Target: a volume per atom of 9.117 Å³ for MgO (rock salt), within 0.010 Å³. Setting: pressure. Method: PBEsol in Quantum ESPRESSO. Calculations are available only at 0, 1.5, 3 and 4.5 GPa.

At 3 GPa, the result is 9.200 Å³.

The value so far is too high. Since pressure lowers the volume per atom, the next run uses 4.5 GPa. It gives 9.120 Å³.

It matches the target of 9.117 Å³ within the tolerance. No further runs are needed.